The target here is a lattice thermal conductivity at 300 K of 15.49 W/(m K) for ScNiSb (half-Heusler), accepted within 0.08 W/(m K). Runs at different values of the strain along [001] under uniaxial stress are calculated with PBEsol in VASP 6.6.1 until one meets it. No run can be made at settings other than -2.4, -1.2, 0, +1.2 and +2.4 %.

The starting point is 0 %, and the result there is 15.07 W/(m K). The value is too low. Since one run alone does not tell which direction raises it, a second run follows at +2.4 %, giving 13.19 W/(m K).

The last step increased the distance to the target, so the next setting, −1.2 %, lies on the other side. It gives 15.49 W/(m K). This value matches 15.49 W/(m K) within the tolerance, which ends the search.